We ask which of 12 crystals that contain strontium has a band gap of 1.74 eV, within 0.10 eV, and calculate the band gap one candidate at a time with AM05 in SIESTA. Each candidate already has a calculated formation energy, shown in the table.

| candidate | formation energy (eV/atom) |
|---|---|
| Sr4IBr7 (Cm) | −2.23 |
| BaSr2Zr3O9 (P4/mmm) | −3.46 |
| SrGa3Pt (I4mm) | −0.68 |
| SrGa2Te4 (Cccm) | −0.76 |
| SrO (rock salt) | −2.87 |
| SrZnNF (P4/nmm) | −1.73 |
| SrCd2S3 (Cmmm) | −0.92 |
| BaSr2Hf3O9 (P4/mmm) | −3.54 |
| Cs5Sr2Sb3 (I4/mmm) | −0.72 |
| Sr2TiNbO6 (I4/m) | −3.16 |
| SrCaPd4P4 (Cmmm) | −0.93 |
| Sr2HfRuO6 (I4/m) | −2.69 |

The choice follows a trend in earlier results for crystals that contain strontium: a higher formation energy usually comes with a smaller band gap.

For SrCaPd4P4, the first candidate, we obtain a band gap of 0.00 eV. The value falls short, so we move to Sr4IBr7, with a lower formation energy of −2.23 eV/atom. It returns 4.35 eV. A linear estimate from the last two results suggests a formation energy of about −1.45 eV/atom. Among those left, SrZnNF is closest with −1.73 eV/atom. Its result is 1.44 eV. The screening stops at this point. For the target of 1.74 eV, the results so far and the guiding rule call for a formation energy between −2.23 eV/atom and −1.73 eV/atom. None of the candidates still untried lies in that interval. Of the crystals computed, SrZnNF comes closest, with 1.44 eV.